### Searching crystals that contain nickel for a target elastic constant C12

Goal: find which of 15 crystals that contain nickel comes to an elastic constant C12 of 157.21 GPa, within 5.00 GPa. I ran LDA in GPAW, one candidate after another.

The volume per atom of each candidate is already known from earlier calculations, and I list it in the table below.

```
candidate	structure	volume per atom (Å³)
VGaNi2	Heusler	11.4
NiSi2	fluorite	12.8
MgNi2Sn	Heusler	13.6
Al2NiCu	Heusler	11.9
TiAlNi2	Heusler	12.0
ScNi2Sn	Heusler	14.2
TiNi2Sn	Heusler	13.3
YNi2	cubic Laves	14.2
MgNiP	half-Heusler	13.8
TiGaNi2	Heusler	11.9
HfNiSi	half-Heusler	15.3
Y2Ni2SiTe	R3m	18.7
NiW3	Cu3Au type	14.0
LaNi2	cubic Laves	15.3
Ga2NiRu	P4/mmm	12.4
```

For crystals that contain nickel, earlier results point to a pattern: a larger volume per atom usually comes with a lower elastic constant C12. That is what I went by here.

1. I began with VGaNi2 and got 223.73 GPa.
2. Since the result is above the target, I picked MgNiP, with a larger volume per atom of 13.8 Å³. Its result is 92.93 GPa.
3. The linear estimate from the last two points gives a volume per atom of about 12.6 Å³. Of the remaining crystals, Ga2NiRu comes closest at 12.4 Å³, with 179.78 GPa.
4. By a straight line through the two latest results, the target lies near a volume per atom of 12.8 Å³. So next is NiSi2, at 12.8 Å³: 145.53 GPa.

After four runs, the search ends without a match. Going by the results so far and the rule I used to pick candidates, the crystal I am after should have a volume per atom between 12.4 Å³ and 12.8 Å³, but none of the untried candidates falls in that range. The closest I got was NiSi2, at 145.53 GPa.